**Picking out one of the crystals of space group I-4 with a given effective hole mass**

Among 12 crystals of space group I-4, which one has an effective hole mass of 0.610 mₑ, within 0.100 mₑ? We calculate the effective hole mass one candidate at a time with r2SCAN in GPAW 26.7.0. Earlier calculations provide the minimum direct gap for all of the candidates, collected in this table:

<table>
<tr><th>candidate</th><th>minimum direct gap (eV)</th></tr>
<tr><td>NaLaZrHfO6</td><td>4.437</td></tr>
<tr><td>AlTlCdTe4</td><td>0.910</td></tr>
<tr><td>AlInCdTe4</td><td>1.809</td></tr>
<tr><td>Cd4HgTe5</td><td>0.830</td></tr>
<tr><td>ZrSnSe4</td><td>1.427</td></tr>
<tr><td>InCu2BTe4</td><td>1.122</td></tr>
<tr><td>GaInCdSe4</td><td>1.654</td></tr>
<tr><td>AlGaCdTe4</td><td>2.067</td></tr>
<tr><td>AlGaAg2Te4</td><td>1.170</td></tr>
<tr><td>ZnAlGaS4</td><td>3.481</td></tr>
<tr><td>VBO4</td><td>3.321</td></tr>
<tr><td>GeSnO4</td><td>3.737</td></tr>
</table>

What guides the choice is a trend in earlier results for crystals of space group I-4: where the minimum direct gap is larger, the effective hole mass is mostly larger too.

The first calculation is for AlGaCdTe4, and the result is 0.336 mₑ. We're below the target, so we pick ZnAlGaS4, whose minimum direct gap of 3.481 eV is larger. That gives 0.561 mₑ. That matches the target of 0.610 mₑ, so this is the crystal the search was after.